For Sr2ZrTiO6 (I4/m), the task is to find the strain along [001] under uniaxial stress at which the uniaxial stress comes to -2.24 GPa, give or take 0.20 GPa. The runs were done with rigid-ion Morse in LAMMPS. Keep in mind that we can only run the calculations at -1, -0.5, +0.5 and +1 %, so the answer has to be one of those settings.

A first run at -0.5 % gives -1.11 GPa.

The current result is too high, and more stretching needs more tensile stress. Putting those two together, the next setting to try was -1 %. It gave -2.29 GPa.

This result is within the tolerance, which ends the search.

An interpolation between the runs puts exactly -2.24 GPa at about -0.979 %.